9 crystals that contain caesium are candidates. Target longitudinal speed of sound: 2.29 km/s, within 0.09 km/s. Each is calculated in turn with MACE-MPA-0 in MACE. Mean atomic mass, already known, for each candidate:

| candidate | structure | mean atomic mass (u) |
|---|---|---|
| CsKI2 | P-3m1 | 106.5 |
| CsRbNa4B2O6 | Pmm2 | 30.6 |
| Cs2SiAsP | Ima2 | 80.0 |
| CsKSnH6O6 | R3 | 26.2 |
| Cs5RbBr2O2 | I4/mmm | 94.2 |
| CsTe2Se6 | R-3m | 95.8 |
| Cs2SnPbCl6 | P4/mmm | 80.4 |
| CsLaNi4As4 | C2/m | 80.6 |
| CsSe2O6 | Fd-3m | 43.0 |

Earlier results for crystals that contain caesium show that those with a higher mean atomic mass mostly have a lower longitudinal speed of sound. This guides the choice.

The first candidate, CsKSnH6O6, gives 3.13 km/s. The result is too high, so CsSe2O6 follows, its mean atomic mass higher at 43.0 u. Result 6.06 km/s. With CsSe2O6 the result moved away from the target. So mean atomic mass is not all that counts, and the search continues. To bring the result down, CsKI2 was tried, having a higher mean atomic mass of 106.5 u. It gives 2.24 km/s. That meets the target. The search ends with this crystal after three runs.